The aim of this search is to identify, among 13 crystals of space group P1 that contain phosphorus, one whose formation energy equals -1.014 eV/atom to within 0.040 eV/atom. Each candidate was calculated individually with CP2K 2026.2 at the PBE level. The volume per atom of each candidate, as known from earlier calculations, is listed in the table below.

| candidate | volume per atom (Å³) |
|---|---|
| TaNb3P4 | 16.059 |
| PtSn3P2 | 23.883 |
| In12BiSb2As3P6 | 30.141 |
| Al2Ga4As3P3 | 22.390 |
| PtPb3P2 | 26.431 |
| TaNbP2 | 15.981 |
| Bi6Sb2AsPCl2O8 | 19.742 |
| PtSi3P2 | 17.385 |
| Al12BiSb2As3P6 | 23.928 |
| Si3GeP4SeO | 20.783 |
| In6Sb2As2PN | 28.566 |
| Si2As3PO14 | 10.758 |
| Ga4In2As3P3 | 24.232 |

Earlier results for crystals of space group P1 that contain phosphorus show that those with a larger volume per atom mostly have a higher formation energy, and this trend was used to guide the choice of candidates.

For Bi6Sb2AsPCl2O8, taken first, the result is -0.864 eV/atom.

The value lies above the target. The next candidate, PtSi3P2, has a smaller volume per atom of 17.385 Å³ and yields -0.425 eV/atom.

For PtSi3P2, the value departs from the target instead of approaching it. The volume per atom alone therefore does not account for the trend. Being above the target, this result points to a smaller volume per atom. Si2As3PO14, with 10.758 Å³, was therefore calculated next and gives -1.480 eV/atom.

The last two results, connected by a straight line, point to a volume per atom of around 13.685 Å³. Of those remaining, TaNbP2 lies nearest at 15.981 Å³ and yields -1.026 eV/atom.

This crystal meets the requirement, and no further candidates were examined.